**The minimum direct gap of crystals that contain selenium and the search for a target value**

A minimum direct gap of 1.2 eV is wanted, within 0.1 eV. The candidates are 13 crystals that contain selenium. Each is calculated in turn, with r2SCAN+rVV10 in VASP. Before these calculations, the structures had been relaxed with PBE+D3(BJ).

The mean atomic mass of each candidate is available beforehand. It is shown here.

```
candidate         mean atomic mass (u)
Sc2SeS2 (P-3m1)                   46.6
GeSnSe4 (C2/m)                    84.5
Hf5Se8S2 (P-3m1)                 105.9
SbAsTe2Se (R3m)                  106.2
W3MoSe4S4 (Cm)                    91.0
Y2SeS2 (P-3m1)                    64.2
Bi4TeSe4O (Cm)                   129.5
Ga4Se3S (P-6m2)                   68.5
Ga2SeS (P-3m1)                    62.6
SnSeS (P6_3mc)                    76.6
Sb2Se3 (Pnma)                     96.1
Al2SeS (P-6m2)                    41.2
WMo2Se3S3 (Cm)                    78.8
```

Earlier results are available for crystals that contain selenium. They show that those with a higher mean atomic mass mostly have a smaller minimum direct gap, and the candidates are chosen accordingly.

1. The first choice is Ga2SeS, with a result of 1.6 eV.
2. The result is too high. A higher mean atomic mass is therefore sought. SnSeS is chosen (76.6 u), and it gives 1.2 eV.

This is the crystal that was looked for, and the search ends.